Target: volume per atom of WMoN2 (Imm2) equal to 10.15 Å³ (tolerance 0.01 Å³). Varied: strain along [100] under uniaxial stress. Method: r2SCAN, VASP 6.6.1. The data set contains runs at -1, -0.5, 0, +0.5 and +1 % and at no other settings.

The search starts at 0 %, which gives 10.09 Å³. +0.5 % is chosen next. The value so far is too low, and stretching a crystal usually gives it more volume. The run with +0.5 % gives 10.12 Å³. The last two runs, joined by a straight line, give an estimate of +1.00 %. At +1 %, the nearest setting available, the result is 10.15 Å³. This is within the tolerance, and the search ends.